# The minimum direct gap of GaInO3 (R-3) as a function of biaxial strain in the (0001) plane

Using HSE06@PBE in GPAW, we search for the biaxial strain in the (0001) plane that gives GaInO3 (R-3) a minimum direct gap of 3.556 eV, within a tolerance of 0.020 eV. The structures used here had already been relaxed with PBEsol. Keep in mind that the runs are limited to -2.4, -1.2, 0, +1.2 and +2.4 %.

Starting at 0 %, we obtain 3.472 eV.

The value is too low, and one run alone does not show the direction, so we add a run at -1.2 %. Result: 3.546 eV.

This lands close enough to 3.556 eV, and we stop.